For HfMoS5 (I4mm), the question is which pressure gives a lattice parameter c of 11.248 Å within 0.040 Å. Each run is a PBE calculation in VASP 6.6.1. Calculations are available only at 0, 1, 2 and 3 GPa.

First run: 0 GPa, giving 11.682 Å.

The current result is too high, and pressure usually shortens the lattice parameters. The search therefore moves to 1 GPa. This gives 11.491 Å.

By linear estimate from the last two runs, the target lies near 2.3 GPa. The run at 2 GPa, the closest setting available, gives 11.262 Å.

This is within the tolerance of the target, and the search ends after three runs.